# Finding a crystal with a given minimum direct gap among crystals of space group C222_1

Our goal is a crystal with a minimum direct gap of 0.498 eV, allowing 0.100 eV either way. There are 12 crystals of space group C222_1 to choose from, and each calculation, done with PBEsol in GPAW, covers one of them.

The table below lists the mean nearest-neighbour distance of each candidate, known from earlier calculations.

| candidate | mean nearest-neighbour distance (Å) |
|---|---|
| K4ZnBi2 | 3.14 |
| Na2ZnPbO4 | 2.05 |
| K4ZnSb2 | 3.07 |
| SiCO4 | 1.43 |
| Si3GeC2 | 1.99 |
| SnO2 | 1.93 |
| Na2ZnSiO4 | 1.85 |
| Na2ZnSnO4 | 2.03 |
| K4ZnAs2 | 2.91 |
| SnSiO4 | 1.69 |
| TiO2 | 1.81 |
| K4ZnP2 | 2.83 |

This trend holds for crystals of space group C222_1 in earlier results: a larger mean nearest-neighbour distance mostly comes with a smaller minimum direct gap. It helps us decide which candidate to try.

1. We start with K4ZnAs2, which gives 0.888 eV.
2. That's above the target. Next is K4ZnSb2, whose mean nearest-neighbour distance is larger at 3.07 Å, and it gives 1.022 eV.
3. This time the rule of thumb failed: K4ZnSb2 took us further from the target. The mean nearest-neighbour distance alone does not decide the outcome. Since the result exceeds the target, the next candidate has a larger mean nearest-neighbour distance. This is K4ZnBi2 (3.14 Å), which gives 0.501 eV.

So this crystal is the one we were looking for.